## SiGe (Pmma): setting the band gap by biaxial strain in the (001) plane

The task for SiGe (Pmma) is to find the biaxial strain in the (001) plane that brings its band gap to 0.564 eV, within 0.010 eV, using r2SCAN calculations in GPAW. We can run at -1.5, -1, -0.5 and 0 %, with nothing in between.

A first run is made at 0 % and gives 0.603 eV. With the starting run at the edge of the range and its value too high, all remaining candidates lie on one side. Result for -1 %: 0.481 eV. The target should fall at about -0.32 %, going by a straight line through the last two runs. -0.5 % is the nearest available choice and gives 0.543 eV. No setting meets the tolerance. -0.5 % and 0 % are neighbours and bracket 0.564 eV, yet both miss. The nearer one is -0.5 %, with 0.543 eV. Linear interpolation puts the target at roughly -0.33 %.

Every run mentioned above appears in the table below, in run order.

<table>
<tr><th>strain (%)</th><th>band gap (eV)</th></tr>
<tr><td>0</td><td>0.603</td></tr>
<tr><td>-1</td><td>0.481</td></tr>
<tr><td>-0.5</td><td>0.543</td></tr>
</table>